## Target minimum direct gap: candidates from crystals of space group Pmc2_1

We are looking for a crystal with a minimum direct gap of 2.562 eV, give or take 0.100 eV, among 11 crystals of space group Pmc2_1. Each candidate is calculated in turn with r2SCAN, using VASP 6.6.1. The geometries used here come from an earlier relaxation with PBE.

Known values of mean atomic mass for all candidates:

| candidate | mean atomic mass (u) |
|---|---|
| MgZnO2 | 30.42 |
| ZrSiO4 | 30.55 |
| MgZnSn2O6 | 42.31 |
| GaAlN2 | 31.18 |
| TiSiO4 | 23.32 |
| LaNbO4 | 49.30 |
| MgZnGe2O6 | 33.09 |
| AlGaPN | 35.42 |
| MgZnSi2O6 | 24.18 |
| TiWO5 | 44.53 |
| CaF2 | 26.02 |

Previous results suggest that, for crystals of space group Pmc2_1, the minimum direct gap is mostly smaller where the mean atomic mass is higher. Candidates are picked with this in mind.

The first candidate is MgZnSn2O6, and its minimum direct gap comes out as 2.053 eV.

As the result is below the target, the next candidate should have a lower mean atomic mass. AlGaPN, at 35.42 u, comes out at 1.236 eV.

With AlGaPN the value moved away from the target rather than towards it, which shows that mean atomic mass is not the whole story. The search continues. Since that is too low, MgZnO2 is run next for its lower mean atomic mass (30.42 u). It gives 2.539 eV.

That matches the target of 2.562 eV. Search closed after three runs.